The aim was to identify which of 10 crystals that contain aluminium had an effective hole mass of 0.465 mₑ within 0.060 mₑ. Candidates were calculated one after the other with PBE in CP2K. The crystal structures had been relaxed with PBEsol before these calculations. Values of the band gap from earlier calculations were available for all candidates and are given below.

| candidate | band gap (eV) |
|---|---|
| AlCuBrN (I2_12_12_1) | 0.38 |
| Ga3AlN4 (Amm2) | 2.25 |
| Sc3Al2GaN6 (Cm) | 2.60 |
| Sc6Al3GaB2N12 (P31m) | 2.26 |
| Al6Sb3As2P (P3m1) | 0.49 |
| Al4InSb2As3 (R3m) | 0.46 |
| Al5Sb4As (R3m) | 0.43 |
| Al2Ga3P5 (R3m) | 1.57 |
| Al3Ga2InP6 (Pm) | 1.56 |
| AlFe2BiO6 (R3) | 0.68 |

The selection relied on a trend observed earlier for crystals that contain aluminium: where the band gap was larger, the effective hole mass was mostly larger as well.

First, 1.524 mₑ was obtained for Sc3Al2GaN6.

This result was too high, so a crystal with a smaller band gap was taken next: Al2Ga3P5, with 1.57 eV, gave 0.264 mₑ.

This result was too low, so a crystal with a larger band gap was taken next: Ga3AlN4, with 2.25 eV, gave 0.488 mₑ.

This crystal was accordingly the one sought, and no further candidates were examined after three runs.